The question was at which biaxial strain in the (010) plane the maximum zone-centre phonon frequency without LO shift of SnBr2F2 (Cmmm) would reach 491.7 cm⁻¹, within 9.0 cm⁻¹. Calculations with rVV10 in the unnamed code were used to answer it. Calculations could be performed at -2.4, -1.2, 0, +1.2 and +2.4 %, and at these settings alone.

The value obtained in the first run, at 0 %, was 397.4 cm⁻¹. The value was too low. Since one run alone did not indicate the direction, a second one followed at +2.4 %, giving 310.6 cm⁻¹. A straight line through the two most recent runs met the target at roughly -2.6 %. Since -2.4 % was the nearest available setting, it was taken next. It gave 488.9 cm⁻¹. It fell within the tolerance, so the search stopped at this point.